Searching films with (100) faces that contain tin for a chosen surface energy

The goal here is to find, among 9 films with (100) faces that contain tin, a crystal with a surface energy of 0.5 J/m², within 0.1 J/m². Each candidate is calculated separately with PBE in GPAW 26.7.0. The table below collects the mean nearest-neighbour distance of the candidates, taken from earlier calculations.

```
candidate,crystal structure,film,mean nearest-neighbour distance (Å)
SiSn(100),I-4m2,16.1 Å,2.752
MnGeSn(100),P4/nmm,4.3 Å,2.653
Cu3Sn(100),Pmmn,4.3 Å,2.634
Ti2SiSn(100),Pmn2_1,3.8 Å,2.626
Si2GeSnC2(100),I-4m2,5.3 Å,2.033
Si2Ge2SnC(100),Imm2,7.7 Å,2.098
SnO2(100),rutile,4.8 Å,2.026
Cu2AgSn(100),P2_1/m,10.0 Å,2.646
Cd2SnF6(100),I4/mmm,4.0 Å,2.217
```

For films with (100) faces that contain tin, a larger mean nearest-neighbour distance has mostly gone together with a lower surface energy in earlier results, and this helps us decide which candidate to try.

The first candidate is Si2GeSnC2(100), with a surface energy of 1.3 J/m².

Too high. The next choice is SiSn(100), with a larger mean nearest-neighbour distance of 2.752 Å, and it yields 0.6 J/m².

That is close enough to 0.5 J/m², and the search among the crystals is complete.